Using r2SCAN in VASP 6.6.1, we search for the share of Bi replaced by Ru at which the gap between filled and empty levels of Bi2SeO2 (I4/mmm) comes to 0.464 eV, allowing a deviation of 0.040 eV. We can run the calculation only at 0, 3.85, 6.25 and 10 %.

The search opens with a run at 0 %. It yields 0.820 eV.
An extreme setting starts the search, and its result exceeds the target. This leaves candidates on one side only. Among them, 6.25 % comes next and gives 0.464 eV.
With this value inside the tolerance, the search stops. It takes two runs in all.